# Finding the biaxial strain in the (001) plane that gives K2Se (antifluorite) the wanted band gap

Let's find which biaxial strain in the (001) plane brings the band gap of K2Se (antifluorite) to 2.96 eV, within 0.01 eV. The calculations use HSE06@PBE in GPAW. One thing to keep in mind: the structures were relaxed beforehand with a different method, PBEsol. We can only run the calculation at a fixed set of settings, namely -1.5, 0, +1.5 and +3 %.

So first we try 0 %. That gives 3.02 eV. We're above the target, and from one run we can't see which way to go. The next run, at +1.5 %, gives 2.96 eV. That is within the tolerance, so the search ends here, after two runs.